# Which strain along [010] under uniaxial stress sets the volume per atom of Ba4TiRuO8 (Cmmm) to a given value

For Ba4TiRuO8 (Cmmm), I searched for the strain along [010] under uniaxial stress that gives a volume per atom of 15.134 Å³ within 0.006 Å³, using HSE06 in VASP 6.6.1. Only -1.5, -1, -0.5 and 0 % can be run, and nothing in between.

Starting at 0 % gives 15.256 Å³. The last value is too high, and stretching a crystal usually gives it more volume. The next setting is therefore -0.5 %, with a result of 15.216 Å³. A straight line through the last two runs hits the target at about -1.52 %. The nearest available setting is -1.5 %, which gives 15.132 Å³. The target was 15.134 Å³, and this result is within the tolerance, which ends the search.